**Selecting from crystals that contain fluorine a crystal of given refractive index**

Which of 8 crystals that contain fluorine attains a refractive index of 1.45, within a tolerance of 0.02? Candidates are calculated in turn, at the PBEsol level in Quantum ESPRESSO 7.5.

From earlier work, the band gap is available for each of the candidates, and is collected in the following table.

```
candidate,structure,band gap (eV)
CsF,rock salt,5.4
Ca3PF3,Pm-3m,2.2
MgHF,half-Heusler,4.1
Cd2HgF6,P-3m1,1.7
MgF2,Pa-3,6.8
Mg4H7F,Amm2,3.7
La2HS2F,P-6m2,1.8
CsRbNa2Be2F8,P3,6.3
```

Which candidate to try is decided with reference to crystals that contain fluorine, for which earlier work shows that a larger band gap is mostly accompanied by a lower refractive index. For Mg4H7F, the first crystal calculated, the refractive index is 1.92. The next candidate, MgF2, has a larger band gap, namely 6.8 eV, since the last result was too high. Its value is 1.46. This is the crystal that was sought, and the search ends after two runs.